Searching crystals that contain zinc for a target mean nearest-neighbour distance

The aim was to find, among 14 crystals that contain zinc, a crystal with a mean nearest-neighbour distance of 2.4289 Å within 0.0400 Å. Calculations used SevenNet-l3i5 in SevenNet 0.13.0, one candidate after another. The known mean atomic mass of every candidate is listed below.

| candidate | mean atomic mass (u) |
|---|---|
| ZnPb5Se2S4 (C2/m) | 116 |
| CaZnCd2O4 (P3m1) | 49 |
| RbZnCO3F (P-6m2) | 33 |
| ZnCuS2 (P-4m2) | 48 |
| Zn3Sn2PbP6 (P-4m2) | 69 |
| MgZnHg2Te4 (I-4) | 125 |
| ZrHfZn2O6 (P4/mmm) | 50 |
| Mg5Zn2S7 (Immm) | 34 |
| ZnCu2SiS4 (Pmn2_1) | 44 |
| Ca2MgZn3O6 (R3) | 33 |
| SrZnPt (Ima2) | 116 |
| Zn4CdGeO6 (Cm) | 45 |
| LiZnCu2 (P4/mmm) | 50 |
| Zn2SbAsO7 (C2/m) | 40 |

For crystals that contain zinc, earlier results show that the mean nearest-neighbour distance is mostly larger where the mean atomic mass is higher. The search made use of this.

ZrHfZn2O6 was calculated first. It gives 2.1615 Å. The value is too low. The next candidate, Zn3Sn2PbP6, has a higher mean atomic mass of 69 u and gives 2.4506 Å. This is the crystal that was sought.